### Ba2ScNbO6 (Pmm2): band gap controlled by biaxial strain in the (010) plane

To locate the biaxial strain in the (010) plane that brings the band gap of Ba2ScNbO6 (Pmm2) to 1.312 eV (tolerance 0.020 eV), we carried out a series of PBEsol calculations with GPAW. Calculations are available only at the following settings: -1.2, 0, +1.2 and +2.4 %.

The first run, at +2.4 %, gives 1.452 eV. The first run used the extreme setting and returned a value that was too high. This left settings on a single side of it, of which +1.2 % was tried next. The result was 1.321 eV. This agrees with the target of 1.312 eV within the tolerance, and the search ends after two runs.